# Tuning the volume per atom of InP (zinc blende) through the biaxial strain in the (001) plane

The question here is at which biaxial strain in the (001) plane the volume per atom of InP (zinc blende) reaches 25.66 Å³, within 0.04 Å³, and we answer it with PET-OMat-S+D3(BJ) calculations in UPET 0.3.1. Keep in mind, though, that runs are possible at -2, -1, 0, +1 and +2 % and nowhere in between.

Beginning at 0 %, the result is 25.57 Å³. The value so far is too low, and since stretching a crystal usually gives it more volume, the next setting to try is +1 %, which gives 25.77 Å³. So 0 % and +1 % sit next to each other in the list of settings, and the target, 25.66 Å³, falls between their results, yet neither is close enough. The best we can do is 0 %, which gives 25.57 Å³. Drawing a straight line between the two results, the target would be reached at about +0.5 %.